### Selecting from crystals that contain carbon by mean nearest-neighbour distance

The question is which of 10 crystals that contain carbon reaches a mean nearest-neighbour distance of 2.25 Å, with a tolerance of 0.03 Å. PBEsol calculations in VASP 6.6.1 test one candidate at a time. The known mean atomic masses of the candidates are listed below.

| candidate | structure | mean atomic mass (u) |
|---|---|---|
| TaNb3CN3 | P3m1 | 64 |
| Ta2Nb2CN | P3m1 | 96 |
| Ti3Ta2NbC6 | P3m1 | 56 |
| Hf6CN3 | Pm | 112 |
| WSiC2 | Cm | 59 |
| Hf4C3N | R-3m | 96 |
| LiAgCO3 | Cc | 29 |
| CrC2 | P6_222 | 25 |
| ZrSi5Ge3C3 | Pm | 40 |
| Lu2C2O7 | C2/m | 44 |

For crystals that contain carbon, earlier results show that the mean nearest-neighbour distance is mostly larger when the mean atomic mass is higher, so the next candidate is chosen with that in mind.

1. The first calculation, for LiAgCO3, gives 1.55 Å.
2. That is too low, so a crystal with a higher mean atomic mass comes next: Hf6CN3, with 112 u. It gives 2.25 Å.

This crystal meets the target within the tolerance, which ends the search.